The task: find, among 8 crystals of space group P-6m2 that contain oxygen, a crystal whose elastic constant C12 comes within 2.00 GPa of 104.92 GPa. GPAW computes one candidate after the other with PBEsol.

Earlier calculations already give the formation energy of each candidate, listed below.

| candidate | formation energy (eV/atom) |
|---|---|
| Y2CuAgO4 | -2.369 |
| LaLuO3 | -3.262 |
| CaPbO2 | -1.876 |
| CuAgBi2O4 | -0.771 |
| SrCaO2 | -2.778 |
| BaCaO2 | -2.630 |
| La2LuScO6 | -3.505 |
| LuY2ScO6 | -3.589 |

The search draws on a trend in earlier results for crystals of space group P-6m2 that contain oxygen. Those with a higher formation energy mostly show a lower elastic constant C12. The search starts with LaLuO3. Its elastic constant C12 is 94.90 GPa. That is too low, so we pick a crystal with a lower formation energy: LuY2ScO6, with -3.589 eV/atom. It gives 142.28 GPa. A straight line through the last two results puts the target at a formation energy of about -3.331 eV/atom. Of the remaining candidates, La2LuScO6 comes nearest with -3.505 eV/atom, and it gives 121.28 GPa. After three runs, the search ends without a match. The results so far and the rule that guides the search put the formation energy of the wanted crystal between -3.505 eV/atom and -3.262 eV/atom, yet none of the untried candidates falls in that range. The closest result belongs to LaLuO3, at 94.90 GPa.